The target was a volume per atom of 17.259 Å³, within 0.900 Å³, among 13 crystals of space group I-4m2 that contain antimony. Each candidate was calculated separately with MACE-MPA-0 in MACE 0.3.16.

For all candidates, the mean atomic mass had been known in advance:

| candidate | mean atomic mass (u) |
|---|---|
| TaSi2SbO8 | 41 |
| InGeSbSe4 | 89 |
| B3SbP2 | 36 |
| GeBiSbTe4 | 131 |
| MnNiSb | 78 |
| In3SbN2 | 82 |
| SnBiSbTe4 | 137 |
| PbBiSbTe4 | 150 |
| Ni3Pd3Sb2 | 92 |
| ScGeSbSe4 | 79 |
| AlIn2Sb3 | 104 |
| B8Sb4AsP3 | 46 |
| CoSbO4 | 41 |

For crystals of space group I-4m2 that contain antimony, earlier results showed that the volume per atom was mostly larger where the mean atomic mass was higher. The search made use of this. The first candidate was B8Sb4AsP3, with a volume per atom of 15.203 Å³. The result fell short of the target, and ScGeSbSe4, whose mean atomic mass was 79 u, was chosen for its higher mean atomic mass. It gave 25.254 Å³. Since the value was above the target, the search moved to a lower mean atomic mass with MnNiSb, at 78 u, which gave 17.311 Å³. This crystal met the tolerance, and the search stopped after three runs.